Among 10 sheets that contain sulfur, which one has an electron affinity of 3.822 eV, within 0.070 eV? I find out with r2SCAN+D3(BJ) calculations in GPAW, one crystal at a time. For the structures themselves I relied on a prior relaxation with PBE+D3(BJ).

Earlier calculations give the band gap for each candidate, as listed here.

| candidate | form | band gap (eV) |
|---|---|---|
| GeSnS4 | 2 layers | 1.11 |
| As2S3 | single layer | 2.43 |
| CaBiS2F | single layer | 0.96 |
| SnS2 | turned 180°, S over S | 1.78 |
| GaS | parallel, S over Ga | 2.39 |
| In2S3 | single layer | 1.40 |
| Sb2S3 | single layer | 0.97 |
| Al2SeS | single layer | 2.40 |
| GeSnSe2S2 | 2 layers | 0.45 |
| InS | turned 180°, S over S | 1.94 |

Among sheets that contain sulfur, earlier results show that a larger band gap mostly comes with a smaller electron affinity. So I use the band gap to decide which candidate to try.

My first calculation is for CaBiS2F, which gives 4.040 eV.

Since the value is too high, I move to GeSnS4, whose band gap is larger at 1.11 eV. The result is 5.652 eV.

The result for GeSnS4 moved away from the target, against the rule of thumb, so band gap is not all that counts. I continue the search. Since the value is too high, I move to As2S3, whose band gap is larger at 2.43 eV. The result is 3.437 eV.

The last two results, joined by a straight line, point to a band gap of about 2.20 eV. I pick GaS, the nearest remaining candidate with 2.39 eV, which gives 3.861 eV.

That fits 3.822 eV within the tolerance, and the search ends after four runs.